This entry finds the share of Br replaced by Cl at which the density of CsRbSnBr6 (F-43m) reaches 3.02 g/cm³, within 0.05 g/cm³. Calculations with SevenNet-0 in SevenNet supply each value. Only the settings 0, 33.3, 66.7, 83.3 and 100 % are available for this search.

The first run, at 83.3 %, gives 3.20 g/cm³. The value is too high, and a single run gives no direction, so the next run uses 100 %. It yields 3.04 g/cm³. This lies within the tolerance, so the search stops here.